# Which of the crystals of three elements reaches the wanted maximum zone-centre phonon frequency without LO shift?

This report follows a search among 10 crystals of three elements. The target is a maximum zone-centre phonon frequency without LO shift of 233 cm⁻¹ within 30 cm⁻¹, and we calculate each candidate with PET-OMAD-S in UPET. The following table gives the known mean atomic mass for each candidate.

| candidate | structure | mean atomic mass (u) |
|---|---|---|
| MoSnO5 | Pm | 42 |
| Sr6HfO8 | Fm-3m | 55 |
| Cu2AgPd | P4/mmm | 85 |
| Hg3Te2S | P3m1 | 148 |
| YSc2N3 | I4/mmm | 37 |
| RbLuSe2 | R-3m | 105 |
| SrAl2Ga2 | Imm2 | 56 |
| MgCd2S3 | Imm2 | 58 |
| ScTaS2 | P-6m2 | 73 |
| Al3Si6N11 | P4bm | 20 |

The choice follows a trend from earlier results for crystals of three elements: where the mean atomic mass is higher, the maximum zone-centre phonon frequency without LO shift is mostly lower. The first candidate is MgCd2S3, and its maximum zone-centre phonon frequency without LO shift comes out at 337 cm⁻¹. Too high. We therefore turn to ScTaS2, whose mean atomic mass is higher at 73 u, and obtain 409 cm⁻¹. This time the rule of thumb fails: ScTaS2 moves the result away from the target. We keep in mind that mean atomic mass is not all that counts and go on. We are above the target and move to a higher mean atomic mass: Cu2AgPd, at 85 u, yields 224 cm⁻¹. With this result the crystal matches 233 cm⁻¹, and the search stops after three runs.